**A target band gap among crystals of space group Cmcm that contain oxygen**

Target: a band gap of 5.4 eV, within 0.3 eV, among 11 crystals of space group Cmcm that contain oxygen. Candidates were calculated one by one with LAK in VASP. Relaxation of the structures had been done with r2SCAN ahead of these runs. The mean atomic mass is already known for each candidate:

| candidate | mean atomic mass (u) |
|---|---|
| MgSO4 | 20 |
| NaSbO3 | 39 |
| NaNbO3 | 33 |
| FeHO2 | 22 |
| CaRhO3 | 38 |
| MgHf2O5 | 58 |
| CaSO4 | 23 |
| CaIrS2O | 62 |
| ZrAl2O5 | 28 |
| CaRuO3 | 38 |
| CaIrO3 | 56 |

Among earlier results for crystals of space group Cmcm that contain oxygen, those with a higher mean atomic mass mostly have a smaller band gap, which guides the choice here.

1. Starting with CaRhO3, we obtain 0.0 eV.
2. Since the value falls short, we chose MgSO4, with a lower mean atomic mass of 20 u, and obtained 6.7 eV.
3. Linearly, the target should lie at a mean atomic mass of about 23 u. The nearest remaining crystal is CaSO4 (23 u), which gives 6.8 eV.
4. The rule of thumb fails for CaSO4, whose result moved away from the target. Clearly the mean atomic mass is not the whole story, and the search continues. To bring the value down, the next candidate needed a higher mean atomic mass, so I took ZrAl2O5 (28 u), which gave 5.4 eV.

This crystal matches the target of 5.4 eV, and the search stops.